The aim was to find which of 16 films with (110) faces that contain sulfur had an electron affinity of 4.75 eV, within 0.10 eV. The electron affinity was calculated with r2SCAN in VASP, one candidate at a time. Values of the band gap, taken from earlier calculations, were available for all candidates and are listed below.

| candidate | crystal structure | film | band gap (eV) |
|---|---|---|---|
| SnS2(110) | I-42d | 8.1 Å | 2.03 |
| HfSnS4(110) | Imma | 5.2 Å | 1.57 |
| GaCuS2(110) | I-42d | 3.8 Å | 2.62 |
| Cd2SeS(110) | – | 9 Å, S at the surface | 1.79 |
| AgGaS2(110) | I-42d | 18.0 Å | 1.89 |
| ZnS(110) | zinc blende | 3.8 Å | 3.34 |
| Zn2CdS3(110) | Cmc2_1 | 5.8 Å | 2.79 |
| BeS(110) | zinc blende | 10.3 Å | 3.44 |
| InAgS2(110) | I-42d | 4.2 Å | 2.43 |
| TaAgS3(110) | Cmcm | 13.0 Å | 0.26 |
| HgS(110) | zinc blende | 12.5 Å | 0.71 |
| AlCuS2(110) | I-42d | 3.7 Å | 3.08 |
| LaSO(110) | Cmce | 10.9 Å | 2.21 |
| ZrSnS4(110) | Imma | 10.3 Å | 1.39 |
| NaHS(110) | P2_1/m | 8.7 Å | 3.92 |
| Mg3Te2S(110) | – | 12 Å, S at the surface | 1.06 |

Since earlier results for films with (110) faces that contain sulfur had mostly paired a larger band gap with a smaller electron affinity, this relation was used to pick the next candidate. Calculation began with GaCuS2(110), whose electron affinity came out at 3.31 eV. A result that low called for a smaller band gap. The next candidate, ZrSnS4(110), with a band gap of 1.39 eV, gave 5.05 eV. A linear estimate from the last two results placed the target near a band gap of 1.60 eV. The closest remaining candidate was HfSnS4(110), at 1.57 eV, which gave 4.68 eV. The result matched the target of 4.75 eV within the tolerance, so this crystal was the one sought.